### Searching crystals that contain carbon for a target density

This search goes through 15 crystals that contain carbon until one reaches a density of 5.219 g/cm³ within 0.200 g/cm³. Calculations use PBE in VASP 6.6.1, one candidate at a time.

The table below lists the known mean atomic mass for every candidate.

```
candidate           mean atomic mass (u)
Si6GeC (P3m1)                      31.64
Zr2TaC3 (P-3m1)                    66.57
Si5PbC6 (P3m1)                     34.97
Ti6Si2C (P-62m)                    39.49
SiSnC2 (P6_3mc)                    42.70
Nb4AlC3 (P6_3/mmc)                 54.33
Cd2Co6CN (P4/mmm)                  60.44
V3C2F (P-4m2)                      32.64
TaCr4CN4 (P3m1)                    45.70
GePbC14 (Imm2)                     28.00
ZrSiC2 (R3m)                       35.83
Si10GeC (Cm)                       30.46
Si4Ge3C (Pm)                       42.78
ZrSiC2 (Cm)                        35.83
SnH5CI3N2 (Amm2)                   45.37
```

Among crystals that contain carbon, a higher mean atomic mass has mostly gone with a higher density in earlier results. The search uses this to pick candidates.

We start with ZrSiC2 (R3m). Its density comes out as 4.419 g/cm³. Too low. The next candidate, SiSnC2, has a higher mean atomic mass of 42.70 u and gives 5.311 g/cm³. The search therefore ends here, with this crystal as the one sought.